Screening of crystals of space group Pmm2 for a specified density

Which of 13 crystals of space group Pmm2 has a density of 12.544 g/cm³, within 0.200 g/cm³? Candidates are calculated one by one, using MACE-MPA-0 in MACE 0.3.16. Known values of mean atomic mass for the candidates are as follows.

| candidate | mean atomic mass (u) |
|---|---|
| NiCu2Pt | 95 |
| SrHf2PbO6 | 75 |
| Ti3TaSi8 | 46 |
| ZrCrCu6 | 66 |
| Al8Co3NiCu3Pt | 52 |
| InBSbAs | 81 |
| TaWMo2P4 | 85 |
| Sr2ZrPbO6 | 57 |
| NbAlPb2O6 | 63 |
| ZrHfCr2N4 | 54 |
| ZrTa3Si4 | 93 |
| FeRuBi2O6 | 67 |
| Si2Ge3SnPbC | 76 |

Earlier results for crystals of space group Pmm2 show that those with a higher mean atomic mass mostly have a higher density. This guides the choice of candidates.

We began with TaWMo2P4, which gives 9.772 g/cm³. Next comes NiCu2Pt, chosen for its higher mean atomic mass of 95 u because the last result was too low, and it yields 12.420 g/cm³. That matches the target of 12.544 g/cm³, so this is the crystal being looked for.